Using the unnamed code with r2SCAN, we calculate the effective hole mass of 9 crystals of space group R3m, one at a time, looking for a value of 0.63 mₑ within 0.02 mₑ.

Earlier calculations have already provided the band gap for all the candidates, which are listed here.

\begin{tabular}{lr}
\hline
candidate & band gap (eV) \\
\hline
NbCu3Se3S & 1.6 \\
YSc3InN5 & 0.9 \\
TiSiO4 & 4.2 \\
InAlN2 & 1.2 \\
Mg2Zn3TeSe4 & 1.1 \\
Al2GaIn2N5 & 1.1 \\
Al2Ga2Sb3As & 0.7 \\
Ga3In2As2P3 & 0.6 \\
Si4PbC5 & 0.5 \\
\hline
\end{tabular}

For crystals of space group R3m, previous calculations suggest that the band gap and the effective hole mass tend to rise together. We choose the next candidate on that basis.

1. Our first candidate, TiSiO4, gives 1.52 mₑ.
2. This is too high, so the next candidate should have a smaller band gap: NbCu3Se3S, with 1.6 eV. It gives 0.64 mₑ.

That matches the target of 0.63 mₑ within the tolerance, and the search is complete after two runs.